### Tuning the band gap of GaP (zinc blende) by strain along [001] under uniaxial stress

The aim is to find the strain along [001] under uniaxial stress at which the band gap of GaP (zinc blende) reaches 1.929 eV, within 0.010 eV. This is determined from G0W0@PBE calculations in VASP 6.6.1. The crystal structures were relaxed with PBEsol before these calculations. Only the following settings can be computed: 0, +1.2, +2.4 and +3.6 %.

At 0 %, the first calculation gives 2.063 eV. The first run used the setting at one end of the range. Its value was too high. Only settings on one side are left, so +1.2 % is next. It gives 1.993 eV. A linear estimate based on the last two runs gives roughly +2.3 %. The next run uses +2.4 %, nearest to that, and yields 1.925 eV. This is within the tolerance, and the search ends here.

Runs described in this section are collected below in the order they were carried out.

```
strain (%)  band gap (eV)
0                   2.063
1.2                 1.993
2.4                 1.925
```